The biaxial strain in the (001) plane is sought at which BaFeO3 (cubic perovskite) has a density of 6.77 g/cm³, within 0.01 g/cm³, using calculations with PBEsol in VASP. No settings other than -1, -0.5, 0, +0.5 and +1 % were accessible to the calculations.

The first run, at 0 %, gives 6.73 g/cm³.

Since stretching a crystal usually lowers its density and the present value is too low, -0.5 % is the natural next setting. It yields 6.77 g/cm³.

This is close enough to the target, and two runs suffice.